**Search over pressure for the target Young's modulus of LuNiSb (half-Heusler)**

Runs with PET-OMAD-S in UPET determine at which pressure the Young's modulus of LuNiSb (half-Heusler) equals 138.94 GPa, within 1.00 GPa. The search is limited to the settings 0, 2, 4 and 8 GPa.

We start at 8 GPa and obtain 168.65 GPa. An extreme setting gives the first value, and that value is too high. The search therefore continues on the one remaining side with 2 GPa, which returns 142.26 GPa. The direction is right, the step too small. A run further on, at 0 GPa, yields 139.19 GPa. The target of 138.94 GPa is met within the tolerance, so no further run is needed.